**Search over biaxial strain in the (110) plane for the target mean nearest-neighbour distance of GaAlAs2 (P-4m2)**

At which biaxial strain in the (110) plane does the mean nearest-neighbour distance of GaAlAs2 (P-4m2) reach 2.4669 Å, within 0.0030 Å? We answer this with PBEsol calculations in Quantum ESPRESSO. The search is limited to the settings -3, -1.5, 0, +1.5 and +3 %.

We start at +3 % and obtain 2.4815 Å. The current result is too high, and stretching a crystal usually moves its atoms apart. The next run therefore uses +1.5 % and yields 2.4680 Å. The result matches the target of 2.4669 Å within the tolerance, and the search stops after two runs.